The question is which of 10 point defects in crystals that contain tellurium has a change in volume per atom of -8.54 %, within 0.40 %. The change in volume per atom is calculated with LDA in Quantum ESPRESSO, one candidate at a time. The table below lists the candidates together with their distance to the site's neighbours, taken from earlier calculations.

```
candidate    crystal structure                                            defect  mean distance to neighbours (Å)
MoTe2                 P6_3/mmc                                            25% In                           3.0623
GaInTeSe                 P-6m2                                            25% Si                           2.5423
Pb4Te2SeS                  R3m                                            25% Al                           2.7583
HgCdTe2                    R3m                                            25% In                           2.8374
Ga3InTe4                  P3m1                                             25% P                           2.3669
TiMoTe4                  P-6m2  25% Sb, +1.5% biaxial strain in the (0001) plane                           2.7176
Zn3BeCd4Te8                 Pm                        Ga-doped, cell of 32 atoms                           2.7253
Cd6TeSe5                    R3                        Hg-doped, cell of 24 atoms                           2.6691
ZnCd5Te6                  P3m1                                            20% Sb                           3.0516
Hg6TeSe3S2                P3m1                        Br-doped, cell of 48 atoms                           2.9160
```

Earlier results for point defects in crystals that contain tellurium show that those with a larger distance to the site's neighbours mostly have a larger change in volume per atom, and this trend guided the choice.

For Br-doped Hg6TeSe3S2, the first crystal calculated, the change in volume per atom is 1.45 %. Since the value exceeds the target, the next candidate is Ga3InTe4 with 25% P, whose distance to the site's neighbours is smaller at 2.3669 Å. Its result is -8.64 %. Its result meets the target of -8.54 % within the tolerance, which identifies it as the crystal sought.